Which of 8 crystals of two elements has a maximum zone-centre phonon frequency without LO shift of 1976.05 cm⁻¹, within 80.00 cm⁻¹? The maximum zone-centre phonon frequency without LO shift is calculated for one candidate at a time, with BLYP+D3(BJ) in SIESTA.

The table below lists the candidates together with their mean atomic mass, which is already known.

| candidate | mean atomic mass (u) |
|---|---|
| CdO (wurtzite) | 64.20 |
| Ba2Si (antifluorite) | 100.92 |
| HgTe (zinc blende) | 164.09 |
| HgS (zinc blende) | 116.33 |
| LiN3 (R-3m) | 12.24 |
| HgSe (zinc blende) | 139.78 |
| MgCl2 (R-3m) | 31.74 |
| ZnO (wurtzite) | 40.69 |

Since earlier results for crystals of two elements show that a higher mean atomic mass mostly comes with a lower maximum zone-centre phonon frequency without LO shift, the candidates are chosen with this in mind.

Starting with Ba2Si, the maximum zone-centre phonon frequency without LO shift is found to be 182.50 cm⁻¹. The result falls short of the target. The next candidate therefore has a lower mean atomic mass: LiN3 (12.24 u), which gives 2108.88 cm⁻¹. A linear estimate from the last two results suggests a mean atomic mass of about 18.35 u. The closest remaining candidate is MgCl2, at 31.74 u, which yields 361.44 cm⁻¹. After three runs, the search ends without a match. The results so far, together with the rule that guided the search, place the wanted crystal at a mean atomic mass between 12.24 u and 31.74 u, yet none of the remaining candidates falls within that interval. The closest result was obtained for LiN3, at 2108.88 cm⁻¹.